Goal: find the pressure that brings the mean nearest-neighbour distance of CdRh2Sn (Heusler) to 2.733 Å within 0.002 Å, using PBEsol calculations in VASP. My runs are limited to 0, 2.5, 5 and 7.5 GPa.

The first run, at 0 GPa, gives 2.756 Å. Status: the value is too high. From physics, pressure usually brings the atoms closer together. I therefore ran 2.5 GPa next, which returned 2.743 Å. The straight line through the last two results meets the target at about 4.4 GPa. At 5 GPa, the closest setting, the result is 2.732 Å. This is close enough to the target of 2.733 Å, and the search ends after three runs.

I list the runs here in the sequence in which I carried them out.

```
pressure (GPa),mean nearest-neighbour distance (Å)
0,2.756
2.5,2.743
5,2.732
```